### Matching a required band gap within crystals that contain tellurium

This section searches 9 crystals that contain tellurium for a band gap of 0.58 eV, with a tolerance of 0.06 eV. Each candidate is calculated in turn with r2SCAN using the unnamed code.

Each candidate's mean atomic mass is known in advance and appears in the following table.

```
candidate   structure  mean atomic mass (u)
CdHg3Te4        P-43m                 153.1
MgCdHgTe3        Imm2                 120.0
Mg2Cd2TeS3         Cm                  62.2
CdTe           P3_221                 120.0
Cd3TeSe2         P3m1                 103.8
Ag2HgSiTe4      I-42m                 119.4
MgBe3Te2S2        R3m                  46.3
Hg5Te4Se          R3m                 159.2
Cd4Te3Se        P-43m                 113.9
```

Among crystals that contain tellurium, a higher mean atomic mass mostly goes with a smaller value of band gap, according to earlier results. The search makes use of this. First, Mg2Cd2TeS3 is calculated, giving a band gap of 1.46 eV. This result is too high, so the next candidate has a higher mean atomic mass: Cd3TeSe2, with 103.8 u. It gives 0.56 eV. This is the crystal that was looked for, and the search ends.